Calculations with vdW-DF-cx in SIESTA are used to identify which of 12 crystals that contain magnesium has a density of 4.776 g/cm³, within 0.090 g/cm³. The candidates are treated one at a time.

The table below lists the candidates together with their mean atomic masses, which are already known.

```
candidate     structure  mean atomic mass (u)
LaMg3             Fm-3m                  53.0
MgCd2SeS2          P3m1                  65.4
MgGeN2              R3m                  31.2
MgHgSe2            R-3m                  95.7
MgB2             P6/mmm                  15.3
MgCuO2           P4/mmm                  30.0
Na2MgHg        P6_3/mmc                  67.7
MgCuO2            P-6m2                  30.0
MgSiN2            I-42d                  20.1
MgS           rock salt                  28.2
MgZnAl2Ga2O8       Imm2                  29.4
MgAl2GeN4           I-4                  25.9
```

Among crystals that contain magnesium, a higher mean atomic mass has mostly gone with a higher density in earlier results, and the search makes use of this. For MgCuO2 (P4/mmm), the first candidate, the calculated density is 4.878 g/cm³. This is too high, so a crystal with a lower mean atomic mass is taken next: MgS, whose mean atomic mass is 28.2 u. It gives 2.596 g/cm³. Since the value is too low, a candidate with a higher mean atomic mass follows, namely MgZnAl2Ga2O8 with 29.4 u. The calculation gives 4.778 g/cm³. The search is complete, since this crystal meets the target, 4.776 g/cm³.